Target: a lattice parameter c of 11.85 Å for PdMoTe4 (P-3m1), within 0.01 Å. Setting varied: pressure. Method: rev-vdW-DF2 in VASP 6.6.1. The data set covers 0, 0.5, 1, 1.5 and 2 GPa and no other settings.

The search begins at 1.5 GPa, with a result of 11.71 Å.

The value so far is too low. Since pressure usually shortens the lattice parameters, the next run uses 1 GPa. It gives 11.78 Å.

A linear estimate from the last two runs gives about 0.50 GPa. We run at the nearest setting, 0.5 GPa, and get 11.85 Å.

This matches the target of 11.85 Å within the tolerance. The search stops after three runs.

The table below lists all runs described above, in the order they were made.

```
pressure (GPa)  c (Å)
1.5             11.71
1               11.78
0.5             11.85
```